We are given 10 single layers that contain chlorine and wish to find one whose electron affinity lies within 0.10 eV of 2.64 eV. The electron affinity is computed for a single candidate at a time, with PBEsol in Quantum ESPRESSO 7.5.

For each candidate the band gap has been calculated before, and the values are listed in the table.

```
candidate   band gap (eV)
LiClO4               6.06
NaBiCl4              2.79
LaClO                4.19
CaMgCl4              5.49
NaAgBi2Cl8           1.60
MgCl2                6.04
ZnCl2                4.63
Zr3Cl2F4             1.28
CrCoCl6              1.13
KBiCl4               2.68
```

Previous results for single layers that contain chlorine suggest that a larger band gap generally accompanies a smaller electron affinity. The choice of candidate is guided by this. We begin with NaBiCl4, and its electron affinity is found to be 4.73 eV. To bring the value down, we move to MgCl2, whose band gap of 6.04 eV is larger. Its result is 2.19 eV. A straight line through the last two results puts the target at a band gap of about 5.46 eV. Of the candidates left, CaMgCl4 (5.49 eV) comes nearest, and it gives 2.67 eV. This is the crystal that meets the target of 2.64 eV, and we stop after three runs.